Screening crystals that contain zirconium for a target formation energy

Among 10 crystals that contain zirconium, one with a formation energy of -2.90 eV/atom (within 0.10 eV/atom) is sought. Candidates are calculated one after the other with SevenNet-0 in SevenNet 0.13.0. The known values of mean atomic mass for all candidates are given in the following table.

| candidate | structure | mean atomic mass (u) |
|---|---|---|
| BaSrZrPbO6 | Pmmm | 62 |
| ZrHfSi2O8 | C222 | 38 |
| ZrTa5Si3C3 | Cm | 93 |
| ZrTiPb2O6 | Amm2 | 65 |
| Zr3Hg | Pm-3n | 119 |
| ZrAl2PbSe6 | I-42m | 83 |
| Ba2ZrTaO6 | Fm-3m | 64 |
| Ba3Zr2O7 | I4/mmm | 59 |
| LuZrHf2 | Pmm2 | 156 |
| Zr2GeO6 | Immm | 39 |

Among crystals that contain zirconium, mean atomic mass and formation energy mostly rise together according to earlier results. This trend was used to pick the next candidate. The search begins with ZrAl2PbSe6. Its formation energy comes out as -0.66 eV/atom. This is too high, so a crystal with a lower mean atomic mass is taken next: ZrHfSi2O8, with a mean atomic mass of 38 u. It gives -2.85 eV/atom. This crystal is thus the one that was sought, found after two runs.